Screening crystals of three elements by effective electron mass

This report follows a search among 11 crystals of three elements. The target is an effective electron mass of 0.301 mₑ within 0.010 mₑ, and we calculate each candidate with PBEsol in VASP.

For each candidate, the band gap is already known from earlier calculations:

| candidate | band gap (eV) |
|---|---|
| Cd3PbS4 (R3m) | 1.279 |
| Al3NO3 (R-3m) | 4.115 |
| Ge2B12C (Cm) | 0.599 |
| Ba4As2O (I4/mmm) | 0.541 |
| BaCaF4 (R-3m) | 6.370 |
| KNbO3 (R3m) | 2.128 |
| Ge2Pb3Te5 (R-3m) | 0.468 |
| MgSn3O4 (P2_1/m) | 0.418 |
| LiAg3S2 (Ibam) | 1.390 |
| BaZn2P2 (P-3m1) | 0.496 |
| HfSn3O6 (P4/mmm) | 1.756 |

The search relies on earlier results for crystals of three elements, in which a larger band gap mostly comes with a larger effective electron mass. First we calculate Ba4As2O and obtain 0.189 mₑ. We are below the target and move to a larger band gap: KNbO3, at 2.128 eV, yields 0.651 mₑ. The linear estimate through the last two points is a band gap of 0.926 eV. The nearest candidate still open is Ge2B12C, with 0.599 eV. The result is 0.300 mₑ. This is the crystal in question, and the search ends after three runs.